The volume per atom of Ba (bcc) as a function of share of Ba replaced by Sr, and where it hits the target

At which share of Ba replaced by Sr does the volume per atom of Ba (bcc) reach 52.73 Å³, within 0.30 Å³? We answer this with revPBE calculations in SIESTA. Only the settings 0, 25, 50, 75 and 100 % are available, so the search is limited to these values.

The first run, at 0 %, gives 58.18 Å³. The value from the first run, made at the extreme setting, is too high. With only one direction left, we take 50 % next. The result is 55.93 Å³. The value moved toward the target without reaching it, so we continue to 75 % and get 54.53 Å³. We keep going in the same direction, to 100 %, since the last step did not go far enough. The result is 52.92 Å³. That is within the tolerance, and the search ends after four runs.